Among 12 crystals that contain aluminium, one with a mean nearest-neighbour distance within 0.0300 Å of 2.7552 Å is sought. Calculations are performed with CHGNet 0.3.0 in the chgnet package for a single candidate at a time.

The mean atomic mass of each candidate is already known and is listed below.

```
candidate          mean atomic mass (u)
Al2Te3 (R-3c)                        87
LaAl2SbO6 (R32)                      41
Al3InAs2P2 (Amm2)                    51
AlGa2N3 (Immm)                       35
TaAlO4 (P2/c)                        45
AlCuO2 (P6_3/mmc)                    31
TaAlO4 (I4_1md)                      45
Lu2ScAlO6 (I4/m)                     52
AlInAs2 (P-4m2)                      73
AlGaIn2Se6 (R3)                      80
Al6Sb3As2P (Cm)                      59
ZrAl (CsCl type)                     59
```

Since earlier results for crystals that contain aluminium show a larger mean nearest-neighbour distance mostly where the mean atomic mass is higher, the candidates are chosen with this in view.

1. For LaAl2SbO6, the first candidate, the mean nearest-neighbour distance comes out as 2.0196 Å.
2. The value is below the target. A higher mean atomic mass is therefore sought, and AlInAs2 (73 u) is calculated next, giving 2.5339 Å.
3. The last two results, joined by a straight line, point to a mean atomic mass of about 87 u. Calculation for the nearest remaining candidate, Al2Te3 with 87 u, returns 2.7423 Å.

This crystal therefore meets the target of 2.7552 Å, and the search concludes after three runs.